The question was which of 10 films that contain strontium reaches a minimum direct gap of 1.02 eV within 0.10 eV, and we answered it by calculating one candidate at a time with PBEsol in the unnamed plane-wave code.

From earlier calculations, the candidates have the following values of mean nearest-neighbour distance.

```
candidate	crystal structure	film	mean nearest-neighbour distance (Å)
SrO2(100)	Cmcm	10.3 Å	1.8058
SrCu2S2(100)	I4/mmm	11.2 Å	2.3865
Sr2ZrHfO6(100)	I4/m	11.5 Å	2.1136
Sr2NF(001)	Fd-3m	10.6 Å	2.5201
Sr2ZnBiP(010)	P2_1/m	6.7 Å	2.6529
SrBi2O6(11-20)	P-31m	8.4 Å	2.1072
SrAlGaSe4(101)	P4/nbm	7.2 Å	2.4379
Sr2TiO4(100)	I4/mmm	7.7 Å	2.0669
SrSO3(010)	P2_1/m	13.1 Å	1.7386
Sr2SO3(100)	–	10 Å, S at the surface	1.9042
```

The choice is guided by earlier results for films that contain strontium, in which a larger mean nearest-neighbour distance mostly came with a smaller minimum direct gap. The first candidate is SrO2(100), whose minimum direct gap comes out as 2.54 eV. This is too high, so we turned to a crystal with a larger mean nearest-neighbour distance: Sr2ZrHfO6(100), whose mean nearest-neighbour distance is 2.1136 Å, gives 3.90 eV. Against the rule of thumb, Sr2ZrHfO6(100) took the value further from the target, which shows that the mean nearest-neighbour distance alone does not decide the outcome. The search went on. Since the result is too high, we chose Sr2ZnBiP(010), whose mean nearest-neighbour distance is larger at 2.6529 Å, and obtained 0.75 eV. A straight line through the last two results puts the target at a mean nearest-neighbour distance of about 2.6067 Å. Of the remaining candidates, Sr2NF(001) (2.5201 Å) comes nearest, and it gives 0.99 eV. This lies within the tolerance around the target of 1.02 eV, so this crystal is the one sought, found after four runs.